This search covers 14 crystals of two elements. The target lattice thermal conductivity at 300 K is 33.96 W/(m K), with a tolerance of 7.00 W/(m K). One candidate at a time is calculated with PBEsol, using VASP 6.6.1.

Earlier calculations give the Debye temperature of each candidate. The table lists them.

```
candidate     structure  elastic Debye temperature (K)
GeO2              I-42d                            284
RuS2               Pa-3                            619
Al2O3              C2/m                            839
SiGe               R-3m                            450
CdF2           fluorite                            318
Si7C              I-42m                            694
K2Pt       antifluorite                            137
AlN         zinc blende                            917
KF            rock salt                            332
Si9Ge               I-4                            578
SnS2              Fd-3m                            288
Si3N4             I-43d                           1012
MgS           rock salt                            575
CO2            P4_12_12                           1086
```

We use a rule from earlier results for crystals of two elements. In these crystals, the lattice thermal conductivity at 300 K mostly rises with the Debye temperature. So a higher Debye temperature points to a higher lattice thermal conductivity at 300 K.

Si7C is the first candidate. It gives a lattice thermal conductivity at 300 K of 73.66 W/(m K). The result is too high. The search moves to a lower Debye temperature. The next candidate is MgS, at 575 K. It yields 18.31 W/(m K). A linear estimate suggests a Debye temperature of about 609 K. No remaining candidate is closer to this than RuS2, at 619 K. The calculation gives 35.99 W/(m K). The result lies within the tolerance. So this is the crystal sought.